Finding the biaxial strain in the (10-10) plane that gives Si3Ge3N8 (R3) the wanted minimum direct gap

We're searching for the biaxial strain in the (10-10) plane that gives Si3Ge3N8 (R3) a minimum direct gap of 3.29 eV, plus or minus 0.01 eV, by running PBEsol in GPAW 26.7.0 at several settings. The set of possible runs is limited to -2.4, -1.6, -0.8 and 0 %.

We start at 0 % and get 3.14 eV. So the opening run was at the edge of the range, and it gave too low a value. There is no room to go further out, which means every remaining candidate is on one side. We take -1.6 % next and get 3.28 eV. That meets the target of 3.29 eV within the tolerance. The search took two runs in total.